Task: find the biaxial strain in the (0001) plane that brings the mean nearest-neighbour distance of GeBiSbTe4 (R3m) to 3.0307 Å (tolerance 0.0020 Å). Method: rev-vdW-DF2, program: VASP 6.6.1. Runs can be carried out at -2, -1, 0, +1 and +2 % and at no other setting.

The search begins at 0 %, where the value is 3.0103 Å.

The last result is too low, and stretching a crystal usually moves its atoms apart. Accordingly, +1 % is tried next. It yields 3.0208 Å.

A straight line through the last two runs reaches the target at about +1.9 %. The nearest available setting is +2 %, which gives 3.0311 Å.

The deviation from the target 3.0307 Å is within the tolerance. The search ends here.

The runs described above are listed below in the order in which they were made.

| strain (%) | mean nearest-neighbour distance (Å) |
|---|---|
| 0 | 3.0103 |
| 1 | 3.0208 |
| 2 | 3.0311 |